Finding the biaxial strain in the (0001) plane that gives TiSi4C5 (R3m) a chosen density

At which biaxial strain in the (0001) plane does TiSi4C5 (R3m) reach a density of 3.290 g/cm³, within 0.009 g/cm³? We answer this with GFN1-xTB calculations in tblite. We can run at -2, -1, 0, +1 and +2 % only.

Starting at 0 %, the calculation yields 3.240 g/cm³. So far the result is too low. Given that stretching a crystal usually lowers its density, -2 % is the natural next step, and it gives 3.335 g/cm³. From a straight line through the two latest results, the target should lie near -1.1 %. The closest setting, -1 %, gives 3.287 g/cm³. That is close enough to the target of 3.290 g/cm³, and the search stops here.